This search goes through 9 crystals with the zinc-blende structure for a minimum direct gap of 1.3 eV, within 0.2 eV. B3PW91 calculations in PySCF 2.15.1 treat one candidate at a time. Structures had been relaxed with PBE before these calculations. For every candidate the mean atomic mass is known in advance:

| candidate | mean atomic mass (u) |
|---|---|
| GaP | 50 |
| AlP | 29 |
| InP | 73 |
| GaN | 42 |
| GaAs | 72 |
| ZnS | 49 |
| SiC | 20 |
| BAs | 43 |
| AlN | 20 |

Among crystals with the zinc-blende structure, a higher mean atomic mass has mostly gone with a smaller minimum direct gap in earlier results. The choice follows this trend.

Starting with ZnS gives 3.3 eV. Too high. Next comes GaAs, with a higher mean atomic mass of 72 u. Result: 1.1 eV. That matches 1.3 eV within the tolerance. The search stops after two runs.